Finding a crystal with a given density of states near the Fermi level among crystals of space group I4/mmm that contain sulfur

The task was to identify, among 13 crystals of space group I4/mmm that contain sulfur, a crystal with a density of states near the Fermi level of 0.63 states/eV per atom ± 0.02 states/eV per atom. I calculated candidates one by one using PBEsol in SIESTA 5.4.2.

The mean nearest-neighbour distance of each candidate is known from earlier calculations and is listed below.

```
candidate  mean nearest-neighbour distance (Å)
Zn3Te2S                                   2.59
Ga5Te3S2                                  2.67
Ti4CdP4S                                  2.41
ScCu2PS2                                  2.40
Ta2S5                                     2.31
Cd3Te2S                                   2.78
TlCu2S2                                   2.53
Nb2S5                                     2.31
V2S5                                      2.18
TlNi2S2                                   2.44
In5Te3S2                                  2.87
InS                                       2.66
Hg5Te3S2                                  2.80
```

For crystals of space group I4/mmm that contain sulfur, earlier results show that a larger mean nearest-neighbour distance mostly goes with a lower density of states near the Fermi level, and I choose the next candidate on that basis.

Starting candidate: InS, result 0.11 states/eV per atom. The result is below the target. Next came V2S5, with a smaller mean nearest-neighbour distance of 2.18 Å, which gave 0.64 states/eV per atom. That matches the target of 0.63 states/eV per atom within the tolerance, so this is the crystal I was after.